**Finding a crystal with a chosen density among crystals that contain iridium**

Among 11 crystals that contain iridium, a crystal is sought whose density is 8.508 g/cm³, within 0.300 g/cm³. Each candidate is calculated in turn with PBEsol, using VASP 6.6.1. The following table lists the mean atomic mass of each candidate, which is already known.

\begin{tabular}{lr}
\hline
candidate & mean atomic mass (u) \\
\hline
IrPb (P6/mmm) & 200 \\
NiIrSiGe (Pmn2\_1) & 88 \\
MnAl2Pt4Ir (R-3m) & 135 \\
Al4Pt3Ir (Pm) & 111 \\
Nb6AlIr (Pm-3) & 97 \\
NiIrGe2 (P2\_1/m) & 99 \\
Pt3IrSi4 (Pm) & 111 \\
Lu2NiIr (Heusler) & 150 \\
IrRu3O8 (C2/m) & 52 \\
FeCo12Ir (R-3) & 68 \\
IrP3 (Im-3) & 71 \\
\hline
\end{tabular}

For crystals that contain iridium, previous results indicate that the density is mostly higher where the mean atomic mass is higher. Candidates are chosen accordingly.

For the first candidate, FeCo12Ir, the density is found to be 10.529 g/cm³.

As the value is above the target, IrRu3O8 is tried next, having a lower mean atomic mass (52 u). It yields 8.324 g/cm³.

This crystal fulfils the requirement. No further candidates are examined.